At which biaxial strain in the (0001) plane does the mean nearest-neighbour distance of AlGaO3 (R3m) come to 1.9196 Å, within 0.0020 Å? We determine this with PBEsol in VASP 6.6.1. Only the settings -2, -1, 0, +1 and +2 % are open to calculation.

The search begins at 0 %, where the result is 1.9018 Å. So far the result is too low, and stretching a crystal usually moves its atoms apart. The search therefore continues with +1 % and obtains 1.9102 Å. The last two runs, joined by a straight line, point to about +2.1 %. At +2 %, the nearest available setting, the result is 1.9182 Å. This is close enough to the target of 1.9196 Å, which ends the search after three runs.

For reference, the table below collects every run from the preceding paragraphs in chronological order.

<table>
<tr><th>strain (%)</th><th>mean nearest-neighbour distance (Å)</th></tr>
<tr><td>0</td><td>1.9018</td></tr>
<tr><td>1</td><td>1.9102</td></tr>
<tr><td>2</td><td>1.9182</td></tr>
</table>